A crystal with a Fermi velocity of 2.384 ×10⁵ m/s, within 0.400 ×10⁵ m/s, is sought among 13 crystals that contain mercury. One candidate at a time is calculated with PBEsol in GPAW 26.7.0. The table below gives the mean nearest-neighbour distance of each candidate. All values come from earlier calculations.

```json
[
  {"candidate": "Ni2HgGe (Heusler)", "mean nearest-neighbour distance (Å)": 2.62},
  {"candidate": "CdHg (WC type)", "mean nearest-neighbour distance (Å)": 2.99},
  {"candidate": "HgSe (P6_3/mmc)", "mean nearest-neighbour distance (Å)": 2.64},
  {"candidate": "Hg2AsF (P3m1)", "mean nearest-neighbour distance (Å)": 2.48},
  {"candidate": "HgPb (WC type)", "mean nearest-neighbour distance (Å)": 3.29},
  {"candidate": "CdHgTeSe (Amm2)", "mean nearest-neighbour distance (Å)": 2.74},
  {"candidate": "BaHg (CsCl type)", "mean nearest-neighbour distance (Å)": 3.56},
  {"candidate": "GaHg3 (I4/mmm)", "mean nearest-neighbour distance (Å)": 3.01},
  {"candidate": "HgSe (rock salt)", "mean nearest-neighbour distance (Å)": 2.84},
  {"candidate": "ZnHgSeO (P3m1)", "mean nearest-neighbour distance (Å)": 2.23},
  {"candidate": "LiMgHg (half-Heusler)", "mean nearest-neighbour distance (Å)": 2.73},
  {"candidate": "MgHg (R-3m)", "mean nearest-neighbour distance (Å)": 2.96},
  {"candidate": "NaSrHg2 (Heusler)", "mean nearest-neighbour distance (Å)": 3.30}
]
```

For crystals that contain mercury, earlier results link the mean nearest-neighbour distance to the Fermi velocity. Those with a larger mean nearest-neighbour distance mostly have a higher Fermi velocity. The search makes use of this trend.

The search starts with HgSe (rock salt), which gives 6.784 ×10⁵ m/s. The result is above the target. A smaller mean nearest-neighbour distance is chosen next: Hg2AsF, with 2.48 Å, which gives 6.442 ×10⁵ m/s. This result is too high, so the next candidate should have a smaller mean nearest-neighbour distance. It is ZnHgSeO, with a mean nearest-neighbour distance of 2.23 Å, and gives 2.707 ×10⁵ m/s. The crystal therefore meets the target. No further candidates were examined.